Which of 11 point defects in crystals that contain silicon has a maximum gap near the Fermi level of 2.486 eV, to within 0.200 eV? To answer this, the maximum gap near the Fermi level is calculated candidate by candidate with r2SCAN+rVV10, using the unnamed plane-wave code. The following table lists the distance to the site's neighbours of each candidate, as known from earlier calculations.

```
candidate   crystal structure                      defect  mean distance to neighbours (Å)
RuSi                    P2_13                    3.12% Fe                            2.643
In2Si2O7                 C2/m  Fe-doped, cell of 44 atoms                            1.795
In2SiGeO7                  Cm  Al-doped, cell of 44 atoms                            1.769
SiO2                    I-42d                    6.25% Fe                            1.770
Cu2HgSiTe4              I-42m  Au-doped, cell of 40 atoms                            2.719
CuSiO3                   Pmma  Sn-doped, cell of 30 atoms                            1.941
Y2Si2O7                P2_1/m  Ge-doped, cell of 44 atoms                            1.743
ZnCu2SiTe4              I-42m  Ag-doped, cell of 32 atoms                            2.722
SiC2N4                  Pn-3m  Ge-doped, cell of 56 atoms                            1.621
Si3N4                  P6_3/m   O-doped, cell of 42 atoms                            1.795
Si2Ge                    P3m1   P-doped, cell of 54 atoms                            2.358
```

For point defects in crystals that contain silicon, earlier results indicate that a larger distance to the site's neighbours mostly comes with a smaller maximum gap near the Fermi level, so the next candidate is picked accordingly.

The calculation for Ge-doped Y2Si2O7, the first candidate, yields 5.506 eV. The result is above the target, so we continue with P-doped Si2Ge, a candidate with a larger distance to the site's neighbours (2.358 Å), and obtain 0.639 eV. Because the last result is too low, we move to Sn-doped CuSiO3, whose distance to the site's neighbours of 1.941 Å is smaller. The calculation yields 1.168 eV. Since the result lies below the target, we turn to a crystal with a smaller distance to the site's neighbours, namely Al-doped In2SiGeO7 at 1.769 Å. It gives 2.427 eV. That agrees with the target of 2.486 eV closely enough, so this is the crystal in question, and the search stops.